Selection by formation energy among crystals that contain calcium

Which of 13 crystals that contain calcium has a formation energy of −1.8459 eV/atom, within 0.1000 eV/atom? The formation energy is calculated with SCAN in VASP, one candidate at a time. Earlier calculations provide the volume per atom of every candidate, listed below.

| candidate | volume per atom (Å³) |
|---|---|
| Ca3SnSe4 (Pmmm) | 26.5 |
| Ca4TeS3 (Pm-3m) | 25.4 |
| Ca2TeSe (R3m) | 39.3 |
| CaSi2 (I4/mmm) | 23.8 |
| Ca2TiNbO6 (P4/mmm) | 12.1 |
| CaTiAl2O6 (P4/mmm) | 9.5 |
| Sr2CaS3 (P-3m1) | 26.0 |
| Ca2SbI (P3m1) | 39.1 |
| Ca6AuSiN2 (Fm-3m) | 22.0 |
| BaCaZr2O6 (P4/mmm) | 14.3 |
| Ca2HfTiO6 (P4/mmm) | 12.5 |
| CaC2 (I4/mmm) | 15.9 |
| SrCaZr2O6 (P4/mmm) | 14.1 |

Earlier results for crystals that contain calcium show that a larger volume per atom mostly goes with a higher formation energy. This guides the choice among the candidates. First candidate: Ca2SbI, giving −1.4301 eV/atom. To bring the value down, Sr2CaS3 with a smaller volume per atom (26.0 Å³) is calculated next: −2.4606 eV/atom. The result is too low, so Ca3SnSe4 follows, with a larger volume per atom of 26.5 Å³. It yields −1.7809 eV/atom. With the result inside the tolerance of the target, this crystal is the one sought. The search took three runs.